Suppose we need the minimum direct gap of Ca3WO6 (R-3) to be 3.42 eV, to within 0.01 eV. At which pressure does that happen? Calculations with PBEsol in VASP can tell us. You cannot pick any value you like here. Runs are possible at 0, 4, 8 and 16 GPa, and at no other settings.

Starting at 0 GPa, the result is 3.36 eV. The first run already used a setting at the end of the range, and its value came out too low. That leaves only the settings on one side of it, so the next run uses 4 GPa. It gives 3.42 eV. This result is close enough to the target of 3.42 eV, and the search stops here after two runs.